Tuning the shear strain between [110] and [001] to reach a chosen band gap in Si (diamond)

Here is the question. At which shear strain between [110] and [001] does the band gap of Si (diamond) reach 0.650 eV, within 0.010 eV? We answer it with r2SCAN calculations in the unnamed code. Nothing between the listed points is computed. The available settings are 0, +1.12, +2.25 and +3.38 %.

At +3.38 %, the first run gives 0.561 eV. At the extreme setting used first, the computed value is too low. The remaining settings lie on a single side, and +1.12 % is taken next. It gives 0.713 eV. Use the last two points for a linear estimate. That gives about +2.1 %. The available setting nearest to it is +2.25 %, with 0.643 eV. The target of 0.650 eV is met. The setting is +2.25 %, with 0.643 eV.